It is to be found which of 13 crystals of space group P6/mmm reaches a Debye temperature of 267.6 K to within 20.0 K. For this, MACE-MPA-0 calculations in MACE 0.3.16 are run on one candidate at a time. The mean nearest-neighbour distance of each candidate, as known from earlier calculations, is listed in the following table.

| candidate | mean nearest-neighbour distance (Å) |
|---|---|
| BaGe5 | 2.7965 |
| TaB2 | 2.0085 |
| YIr5 | 2.7178 |
| MnB2 | 1.8786 |
| GaRh3Ge2 | 2.5497 |
| LuAl5 | 2.7803 |
| GaCo3Ge2 | 2.4156 |
| BaLi9Co2 | 2.6589 |
| TaCo6Ge6 | 2.4310 |
| ScPt5 | 2.7199 |
| TaCu2 | 2.5248 |
| HoB2 | 2.1434 |
| GaIr3Ge2 | 2.5724 |

For crystals of space group P6/mmm, it is known from earlier results that a larger mean nearest-neighbour distance mostly goes with a lower Debye temperature. Candidates are chosen with this in mind. A first calculation was made for MnB2, giving 915.0 K. The last result lies above the target, which points to a crystal with a larger mean nearest-neighbour distance. BaGe5, at 2.7965 Å, produces 217.3 K. The linear estimate based on the last two results is a mean nearest-neighbour distance of about 2.7303 Å. Since ScPt5, with 2.7199 Å, comes nearest among the remaining candidates, it was chosen, and 246.8 K was found. Drawing a straight line through the last two results gives a mean nearest-neighbour distance of about 2.6659 Å for the target. Among those left, BaLi9Co2 (2.6589 Å) is nearest, and it yielded 262.9 K. With this result, the crystal sought is identified, and the search is stopped.